At which biaxial strain in the (0001) plane does the density of InAlN2 (P3m1) reach 5.359 g/cm³, within 0.008 g/cm³? PBE+D3 calculations in Quantum ESPRESSO 7.5 are used to find out. The accessible settings are limited to -1, -0.5, 0, +0.5 and +1 %.

A first calculation at -0.5 % returns 5.458 g/cm³. The search moves to 0 %, because the value is too high and stretching a crystal usually lowers its density. The result there is 5.418 g/cm³. The last step did not go far enough. Continuing in the same direction to +0.5 % yields 5.379 g/cm³. The direction is right, so the search continues further, to +1 %, and obtains 5.341 g/cm³. No setting meets the target. Adjacent settings +0.5 % and +1 % give results on either side of 5.359 g/cm³, neither within the tolerance. With 5.341 g/cm³, +1 % is the closer of the two. A linear estimate between them places the target at about +0.76 %.